## Share of Ge replaced by Sn needed to reach a target density in Si5Ge3 (Amm2)

At which share of Ge replaced by Sn does the density of Si5Ge3 (Amm2) reach 3.55 g/cm³, within 0.03 g/cm³? This is answered here by calculations with r2SCAN in VASP 6.6.1. Calculations are available only at the following settings: 0, 33.3, 66.7 and 100 %.

We begin at 66.7 %, where the calculation gives 3.94 g/cm³. The value is above the target. One run alone does not show the direction, so we try 100 % next and obtain 4.10 g/cm³. The value moved away from the target, so the next calculation goes the other way, to 0 %. The result is 3.54 g/cm³. This is close enough to 3.55 g/cm³ to stop, after three runs in total.

Each run mentioned above appears in the table below, listed in the order of execution.

| share replaced (%) | density (g/cm³) |
|---|---|
| 66.7 | 3.94 |
| 100 | 4.10 |
| 0 | 3.54 |